Search over pressure for CdCu2SiSe2S2 (Fmm2). Target band gap: 1.914 eV ± 0.005 eV. Method HSE06, program unnamed. The available settings are 0, 0.5, 1 and 2 GPa, and no others can be run.

The starting run, at 0 GPa, yields 1.885 eV. Run one sat at the edge of the available settings and came out too low. With one side left to search, 1 GPa is next. Result: 1.936 eV.

A straight line through the last two runs reaches the target near 0.57 GPa. Nearest available setting 0.5 GPa gives 1.911 eV. Close enough to the target of 1.914 eV. Search finished.